Target: an ionisation energy of 5.132 eV, within 0.100 eV, among 13 films that contain sulfur. Candidates are computed in turn with PBEsol in VASP 6.6.1.

The mean nearest-neighbour distance of every candidate is known from earlier calculations and listed below.

| candidate | crystal structure | film | mean nearest-neighbour distance (Å) |
|---|---|---|---|
| SnSO(001) | P2_13 | 11.5 Å | 2.17 |
| SrCa4S5(11-20) | R-3m | 8.1 Å | 2.72 |
| MgZn3Se2S2(11-20) | P3m1 | 7.8 Å | 2.34 |
| GaInTeS2(010) | Imm2 | 15.0 Å | 2.40 |
| Sn2SeS(100) | Pmn2_1 | 8.2 Å | 2.62 |
| BaS(110) | rock salt | 15.7 Å | 3.10 |
| Ag3PS4(100) | Pmn2_1 | 7.5 Å | 2.19 |
| CdPbTeS(11-20) | R3m | 6.3 Å | 2.66 |
| Si2CSO(010) | Cc | 9.3 Å | 1.77 |
| Pb4Se3S(110) | P4/mmm | 6.0 Å | 2.75 |
| Pb3SeS2(11-20) | P-3m1 | 4.2 Å | 2.71 |
| BaSnS2(010) | P2_1/c | 18.0 Å | 2.69 |
| Cd2SeS(11-20) | R-3m | 7.8 Å | 2.57 |

For films that contain sulfur, earlier results suggest that the ionisation energy is mostly lower where the mean nearest-neighbour distance is larger, so the choice follows the mean nearest-neighbour distance. First candidate: Ag3PS4(100), with an ionisation energy of 5.719 eV. This is too high. The next candidate should have a larger mean nearest-neighbour distance. MgZn3Se2S2(11-20), at 2.34 Å, gives 5.969 eV. MgZn3Se2S2(11-20) breaks the rule of thumb and moves away from the target. Since mean nearest-neighbour distance is not all that counts, the search goes on. To come down, the next choice is BaSnS2(010), whose mean nearest-neighbour distance of 2.69 Å is larger. It gives 3.740 eV. From the last two results, a straight line points to a mean nearest-neighbour distance near 2.47 Å. GaInTeS2(010) is nearest among those left, with 2.40 Å, and gives 5.242 eV. A straight line through the last two results puts the target at a mean nearest-neighbour distance of about 2.42 Å. Of those left, Cd2SeS(11-20) comes nearest (2.57 Å) and gives 5.115 eV. This crystal is the one the search was looking for.